Which of 9 films with (110) faces has an electron affinity of 4.2 eV, within 0.1 eV? The electron affinity is calculated for one candidate at a time, with PBE in VASP.

Table of mean nearest-neighbour distances, one per candidate, from earlier calculations:

| candidate | crystal structure | film | mean nearest-neighbour distance (Å) |
|---|---|---|---|
| NaLiSe(110) | – | 10 Å, Li at the surface | 2.7382 |
| ZrPtSi(110) | half-Heusler | 10.8 Å | 2.5714 |
| AlAs(110) | zinc blende | 10.1 Å | 2.4629 |
| NbNO(110) | I4_1md | 4.2 Å | 1.8775 |
| CsKTe3(110) | Cmc2_1 | 6.9 Å | 3.1490 |
| Cs2LiCl3(110) | Cmcm | 4.2 Å | 2.6154 |
| SiSe2(110) | I-42d | 10.6 Å | 2.2471 |
| K4Na2Te3(110) | – | 8 Å, K at the surface | 3.2229 |
| SrCa2Cl2F4(110) | – | 10 Å, Cl at the surface | 2.4876 |

The search relies on earlier results for films with (110) faces. In these, the electron affinity is mostly smaller where the mean nearest-neighbour distance is larger. The search starts with NbNO(110), which gives 4.5 eV. That is too high. Next comes a crystal with a larger mean nearest-neighbour distance: SiSe2(110), at 2.2471 Å. It gives 4.2 eV. With 4.2 eV, SiSe2(110) meets the target. Two runs were needed.